# Finding the right pressure for the lattice parameter c of CsKICl (P4/mmm)

The aim was a lattice parameter c of 6.7547 Å for CsKICl (P4/mmm), within 0.0100 Å, by adjusting the pressure. All runs were PET-MAD-S 1.6+D3(BJ) calculations in UPET. The set-up only allows runs at 0, 0.5, 1 and 2 GPa, so I can't check any intermediate values.

At 2 GPa, the starting point, the result was 6.6608 Å. Because pressure usually shortens the lattice parameters, a value that is too low tells you which side of the range to search. I therefore went to 0.5 GPa and got 6.8207 Å. A linear estimate from the last two points puts the target at roughly 1.12 GPa, so the next run was at 1 GPa, the closest available setting, giving 6.7615 Å. That falls within the tolerance, so no further runs were needed.